The search described below seeks the strain along [0001] under uniaxial stress at which Cd3Te2Se (P3m1) has a band gap of 1.077 eV, within 0.010 eV, with every run done with GLLB-SC in GPAW. Each structure entered these calculations after a prior relaxation with LDA. Runs are available at -3.6, -2.4, -1.2 and 0 % and at no other settings, which means the setting in question can only be one of these.

The first run, at −3.6 %, gives 1.153 eV. With the first run placed at an extreme setting and its result too high, the remaining choices all lay on one side of it. The search therefore continued with −1.2 %, and the result there was 1.055 eV. Because the target lies between the values found at −3.6 % and −1.2 %, the next setting is −2.4 %, where the result is 1.103 eV. The search ended without a setting inside the tolerance. Between the neighbouring settings −2.4 % and −1.2 %, the results bracket 1.077 eV, yet both miss it by too much. The closest is −1.2 % with 1.055 eV, while linear interpolation places the target near −1.8 %.

Taken together, the runs described above are summarized below in the order of their execution.

| strain (%) | band gap (eV) |
|---|---|
| −3.6 | 1.153 |
| −1.2 | 1.055 |
| −2.4 | 1.103 |